## The density of LiCdH2 (P4/mmm) as the pressure is varied

Our question concerns LiCdH2 (P4/mmm): what pressure brings its density to 4.62 g/cm³, give or take 0.04 g/cm³? To find out, we run PBEsol calculations in Quantum ESPRESSO. You are limited to the settings 0, 2.5, 5 and 10 GPa, and no runs can be made at values in between.

As a starting point we take 0 GPa, and the result is 4.39 g/cm³. Since the value is too low and pressure raises the density, there is no need to test settings on the other side. The next run, at 5 GPa, produces 4.79 g/cm³. A straight line through the last two runs reaches the target at about 2.9 GPa. The nearest available setting is 2.5 GPa, and it gives 4.61 g/cm³. This lies within the tolerance of the target, so the search ends here.